Here the goal is a density of 4.956 g/cm³ for Ca2OsH6 (Fm-3m), within 0.010 g/cm³, and the setting to vary is biaxial strain in the (110) plane. All runs use PBEsol in GPAW. Runs were only possible at -1, 0, +1 and +2 %, so the answer is limited to those points.

A first run at 0 % yields 5.029 g/cm³. The value so far is too high. Since stretching a crystal usually lowers its density, the next setting to try is +2 %, which gave 4.887 g/cm³. A straight line through the last two runs reaches the target at about +1.0 %. The nearest available setting is +1 %, which gives 4.958 g/cm³. That matches 4.956 g/cm³ within tolerance, so the search is done.